## Search over pressure for a chosen lattice parameter a of CaS (rock salt)

For CaS (rock salt), the pressure giving a lattice parameter a of 5.6921 Å, to within 0.0030 Å, was sought through a series of calculations with PET-MAD-S 1.6 in UPET. The available settings were limited to 0, 0.5, 1, 1.5 and 2 GPa, and no runs were made at other values.

The search began at 0 GPa, where the calculation gave 5.7061 Å. The result up to this point was too high. Because pressure usually shortens the lattice parameters, the setting was changed to 0.5 GPa. This gave 5.6905 Å. This met the tolerance, and the search stopped after two runs.